Which of 11 crystals that contain phosphorus has a maximum zone-centre phonon frequency without LO shift of 364.5 cm⁻¹ within 4.0 cm⁻¹ is determined by PBEsol calculations in GPAW, one candidate at a time. Each candidate's bulk modulus, as obtained in earlier calculations, is given in the table.

```
candidate	bulk modulus (GPa)
Al4Sb3P (P-43m)	60.53
FePI (Pmn2_1)	103.42
TaP (I4_1md)	219.15
Al3As2P (I-4m2)	76.95
Al3AsP2 (P3m1)	81.68
Al2InSbP2 (Cm)	68.39
Al4AsP3 (Cm)	84.00
B2PN (P3m1)	225.23
BaPCl (Cc)	34.48
Ta2AsP (Imm2)	206.04
KHfPBr2 (P-6m2)	40.79
```

The choice is guided by earlier results for crystals that contain phosphorus: where the bulk modulus is higher, the maximum zone-centre phonon frequency without LO shift is mostly higher as well.

1. We start with BaPCl, which gives 286.5 cm⁻¹.
2. The result is too low. Next is Al2InSbP2, whose bulk modulus is higher (68.39 GPa), giving 433.1 cm⁻¹.
3. A straight line through the last two points meets the target at a bulk modulus of about 52.52 GPa, so Al4Sb3P (60.53 GPa) is next. It gives 364.5 cm⁻¹.

The result is within tolerance, and the search ends with this crystal after three runs.